Among 13 sheets that contain cadmium, we want one with an ionisation energy of 7.95 eV, give or take 0.10 eV. The calculations use PBE+D3(BJ) in GPAW 26.7.0 and treat one candidate per run.

Earlier calculations give the band gap of each candidate, listed in the table below.

```
candidate	form	band gap (eV)
CdGeI4	3 layers	1.9
MgCdCl4	3 layers	4.0
CdI2	parallel, I over Cd	2.2
CdGeI6	single layer	0.3
Cd2I3Cl	2 layers	2.1
CdHgBr4	single layer	2.3
CdCl2	5 layers	3.5
CaCdH4O4	3 layers	2.7
ZnCdCl4	2 layers	3.9
MgCdBr2Cl2	single layer	3.6
CdBiClO2	2 layers	3.0
MgCdI4	4 layers	2.3
Sc2CdSe4	parallel, Se over Sc	1.3
```

In earlier results for sheets that contain cadmium, the ionisation energy has mostly been higher where the band gap is larger, so the band gap serves as a guide for picking candidates.

Our first calculation, for MgCdBr2Cl2, gives an ionisation energy of 7.27 eV. That is too low, so the next candidate has a larger band gap: MgCdCl4, with 4.0 eV. It gives 7.87 eV. Since this matches 7.95 eV within the tolerance, the search ends with this crystal.